**The band gap of MgZnGe2O6 (R3) as a function of the strain along [11-20] under uniaxial stress**

At which strain along [11-20] under uniaxial stress does the band gap of MgZnGe2O6 (R3) reach 3.06 eV, within 0.01 eV? We answer this with a series of PBEsol calculations in Quantum ESPRESSO. Runs were possible at -2.4, -1.2, 0, +1.2 and +2.4 % and at no other settings, which limits the question to these points.

Starting at 0 %, the calculation returns 2.97 eV.

This is too low, and a single run does not show which way to go, so a second run is made at -2.4 %. It gives 3.06 eV.

This lies within the tolerance, so the search ends here.